Screening crystals that contain oxygen for a chosen effective hole mass

The search covers 11 crystals that contain oxygen, with an effective hole mass of 1.817 mₑ, within 0.090 mₑ, as the aim. One candidate at a time is calculated with PBE in CP2K. The table below lists the band gap of every candidate, taken from earlier calculations.

| candidate | band gap (eV) |
|---|---|
| PbGeO3 (R32) | 0.9 |
| Al3InO6 (Pm) | 1.6 |
| LaIn3B4O12 (R32) | 3.2 |
| Y2C2N4O (C2/c) | 3.5 |
| YAl6GaO12 (P1) | 3.7 |
| HfS2O6 (Pa-3) | 3.9 |
| HfGeO4 (P2_1/c) | 2.3 |
| Zr2HfSnO8 (P-4m2) | 2.3 |
| HfTi2Ge3O9 (P4/mmm) | 1.0 |
| CaTiSeO2 (P3m1) | 0.6 |
| NaCrO2 (C2/m) | 1.8 |

Among crystals that contain oxygen, a larger band gap has mostly come with a larger effective hole mass in earlier results, which guides the selection.

For HfS2O6, the first candidate, the effective hole mass comes out as 2.729 mₑ. Since the result lies above the target, the next candidate should have a smaller band gap. The choice is LaIn3B4O12 (3.2 eV), giving 2.598 mₑ. Since the result is too high, HfGeO4 is taken next, with its smaller band gap of 2.3 eV. It gives 1.855 mₑ. The crystal sought is thus found, its value meeting the target of 1.817 mₑ within the tolerance.